It was to be found which of 11 crystals of four elements reaches a formation energy of -1.440 eV/atom, within 0.070 eV/atom. For this, the candidates were calculated one at a time with PBE, using VASP. The table below gives the mean nearest-neighbour distance for each candidate, as obtained in earlier calculations.

\begin{tabular}{lr}
\hline
candidate & mean nearest-neighbour distance (Å) \\
\hline
Al6Ga2SbP7 (Cm) & 2.398 \\
ScTaGa2Si2 (C2) & 2.680 \\
HgSnPb4Te6 (P-3m1) & 3.211 \\
Ga4In4As5P3 (P3m1) & 2.505 \\
Zr3Hf2MoN6 (Cm) & 2.239 \\
NiPtRuSi6 (P3m1) & 2.401 \\
Ba3Mg2Zr3Sb10 (Amm2) & 3.012 \\
LuGaIn2O6 (R3) & 2.079 \\
CoPd3Te2Se2 (P3m1) & 2.652 \\
Ba2TiTaO6 (Fm-3m) & 2.204 \\
Y2C2N4O (C2/c) & 1.587 \\
\hline
\end{tabular}

In the search, use was made of earlier results for crystals of four elements, which show that a higher formation energy is mostly found together with a larger mean nearest-neighbour distance.

1. A value of -0.266 eV/atom was obtained for ScTaGa2Si2, the first candidate.
2. Too high a result was obtained, and the next candidate, LuGaIn2O6, was picked for its smaller mean nearest-neighbour distance of 2.079 Å. Its result is -2.119 eV/atom.
3. A linear estimate from the last two results places the target at a mean nearest-neighbour distance of about 2.299 Å. The nearest remaining candidate is Zr3Hf2MoN6, at 2.239 Å, which gave -1.464 eV/atom.

With this value the target of -1.440 eV/atom is reached within the tolerance, and this crystal was taken as the answer after three runs.